**Finding the pressure that gives LiGaTe2 (I-42d) a chosen entropy at 298 K**

At which pressure does the entropy at 298 K of LiGaTe2 (I-42d) come to 38.28 J/(K·mol of atoms), within 0.08 J/(K·mol of atoms)? This is answered with PET-OMAD-S in UPET. Values can be obtained at 0, 0.5, 1 and 2 GPa, but not in between.

A first run is made at 0 GPa. The result is 38.52 J/(K·mol of atoms).

Too high a result at the end of the range leaves only one direction open. The first run gave such a result. The next run therefore uses 0.5 GPa. It yields 38.10 J/(K·mol of atoms). The best available setting is 0.5 GPa, with 38.10 J/(K·mol of atoms). It is not within the tolerance of the target, 38.28 J/(K·mol of atoms). The target falls between the results of the neighbouring settings 0 GPa and 0.5 GPa. Interpolating linearly between them gives about 0.29 GPa.